## Finding the strain along [100] under uniaxial stress at which ZrHfTi2O8 (Cmm2) reaches a set uniaxial stress

At which strain along [100] under uniaxial stress does the uniaxial stress of ZrHfTi2O8 (Cmm2) come to 3.6 GPa? The tolerance is 0.4 GPa. Runs are done with PBEsol in VASP 6.6.1. The available settings are -1, -0.5, +0.5 and +1 %. No others can be run.

At −1 %, the first calculation gives −4.0 GPa. The result is too low. From physics, more stretching needs more tensile stress. That points to +0.5 % as the next setting. +0.5 % gives 1.9 GPa. Drawing a straight line through the two latest runs points to about +0.93 %. So the next run is at +1 %, which gives 3.8 GPa. This is close enough. The search is complete after three runs.

The runs described so far are collected in the table below, first to last.

```
strain (%)  uniaxial stress (GPa)
−1                           −4.0
0.5                           1.9
1                             3.8
```